Which of 8 crystals that contain aluminium has a maximum zone-centre phonon frequency without LO shift of 346.88 cm⁻¹, within 20.00 cm⁻¹? The maximum zone-centre phonon frequency without LO shift is calculated with SevenNet-l3i5 in SevenNet 0.13.0, one candidate at a time. Earlier calculations have already determined the bulk modulus of each candidate. These values are listed here.

```
candidate	bulk modulus (GPa)
Sc3AlO6 (R3)	178
YAlO3 (cubic perovskite)	199
LaAl2BiO6 (P4/mmm)	205
YAlGa2O6 (R3)	163
MnAlPb (P4/nmm)	38
Mo2AlC (P-6m2)	219
AlInCu2Te4 (I-4)	46
ScAlGaN3 (Imm2)	215
```

Among crystals that contain aluminium, earlier results show a common trend: the higher the bulk modulus, the higher the maximum zone-centre phonon frequency without LO shift, in most cases. This trend directs the search.

We start with YAlO3, which gives 726.02 cm⁻¹. The result is above the target. The next candidate should have a lower bulk modulus, and AlInCu2Te4 (bulk modulus 46 GPa) gives 279.52 cm⁻¹. This is too low, so a crystal with a higher bulk modulus is taken next: YAlGa2O6, with 163 GPa. It gives 639.08 cm⁻¹. After three runs, the search stops. The guiding rule, applied to the results so far, calls for a bulk modulus between 46 GPa and 163 GPa, and no candidate that remains untried has a bulk modulus in that interval. The nearest value was found for AlInCu2Te4: 279.52 cm⁻¹.